Matching a wanted minimum direct gap among crystals that contain chlorine

The search covers 9 crystals that contain chlorine. The goal is a minimum direct gap of 3.605 eV, within 0.060 eV. One by one, candidates get an LDA calculation in FLEUR. The crystal structures were relaxed beforehand with a different method, r2SCAN+D3(BJ).

The mean atomic mass of every candidate is already known. The table lists it.

```
candidate   structure  mean atomic mass (u)
Cs2CdCl2F2     P4/mmm                 69.59
BiTeCl         P6_3mc                124.01
CdCl2            R-3m                 61.10
CaMg2Cl6         C2/m                 33.49
Cs2CaH2Cl2     P4/mmm                 54.12
Rb2CaH2Cl2     P4/mmm                 40.56
K2CdCl2F2      P4/mmm                 42.79
HCl              I4mm                 18.23
LiCl           I4/mmm                 21.20
```

Among crystals that contain chlorine, a higher mean atomic mass mostly goes with a smaller minimum direct gap, according to earlier results. The search uses this to pick the next candidate.

We start with LiCl. The result is 5.664 eV. That is too high. So the next crystal should have a higher mean atomic mass. We pick Cs2CdCl2F2, with 69.59 u. It gives 3.567 eV. This crystal is the one that was sought, and the search stops.